# Tuning the density of MgSn5O6 (Pmm2) by share of Sn replaced by Ge

Question: at which share of Sn replaced by Ge does the density of MgSn5O6 (Pmm2) reach 5.60 g/cm³, within 0.05 g/cm³? Calculations with r2SCAN+rVV10 in VASP 6.6.1 are used to answer it. Only the following settings can be checked: 0, 20, 60, 80 and 100 %.

First, at 0 %: 5.77 g/cm³. The first run used the setting at one end of the range, and its value came out too high. Only settings on one side remain, so 60 % is next. It gives 5.21 g/cm³. Drawing a straight line through the last two results puts the target near 18 %. At 20 %, the nearest setting available, the result is 5.59 g/cm³. That is within tolerance of the target, so the search stops here.